Calculations with AM05 in VASP 6.6.1 are used to identify the biaxial strain in the (001) plane that brings the band gap of MgCd2Se2S (Imm2) to 1.167 eV, within 0.006 eV. For this purpose, computations are limited to the values -3.6, -2.4, -1.2 and 0 %.

The first run, at 0 %, gives 1.281 eV. A result above the target at the outermost setting leaves only one direction open for the search. The calculation proceeds to -2.4 %, which gives 1.221 eV. Drawing a straight line through the two most recent runs gives an estimate of about -4.6 %. Of the available settings, -3.6 % lies nearest, and the run there gives 1.165 eV. This value lies within the tolerance, and the search concludes.